Searching crystals that contain tungsten for a wanted Fermi velocity

We look for a Fermi velocity of 6.853 ×10⁵ m/s, within 0.200 ×10⁵ m/s, among 12 crystals that contain tungsten. The Fermi velocity is calculated with WC in FLEUR, one candidate at a time. The crystal structures were relaxed beforehand with a different method, PBEsol.

Here is the mean atomic mass of each candidate. These values are already known.

| candidate | structure | mean atomic mass (u) |
|---|---|---|
| TiWC2 | P-6m2 | 63.93 |
| HfWN2 | P-3m1 | 97.59 |
| NbW3 | P4/mmm | 161.11 |
| AlNiRuW | F-43m | 92.65 |
| TiTaW2 | Cmm2 | 149.12 |
| TiWN | R3m | 81.90 |
| NbW2 | I4/mmm | 153.53 |
| CuW | P4/mmm | 123.69 |
| AlW3 | Fm-3m | 144.63 |
| TaWMo2 | Cmm2 | 139.17 |
| Zn2FeW | P4/mmm | 92.61 |
| CuW3 | Cu3Au type | 153.77 |

To choose, we use what earlier results show for crystals that contain tungsten. Those with a higher mean atomic mass mostly have a higher Fermi velocity as well.

First candidate: AlNiRuW. Its Fermi velocity is 2.979 ×10⁵ m/s.

The result is too low. We move to a higher mean atomic mass and take NbW3 (161.11 u). It gives 7.908 ×10⁵ m/s.

The linear estimate from the last two results is a mean atomic mass of about 146.46 u. AlW3, at 144.63 u, is the nearest one left. Its result is 4.673 ×10⁵ m/s.

Draw a straight line through the last two results. It reaches the target near a mean atomic mass of 155.74 u. The closest remaining candidate is CuW3 (153.77 u), and it gives 6.325 ×10⁵ m/s.

After four runs, the search stops here without a match. The results so far, read together with the rule that guided the search, put the wanted mean atomic mass between 153.77 u and 161.11 u. None of the untried candidates falls in that range. The closest result was for CuW3, at 6.325 ×10⁵ m/s.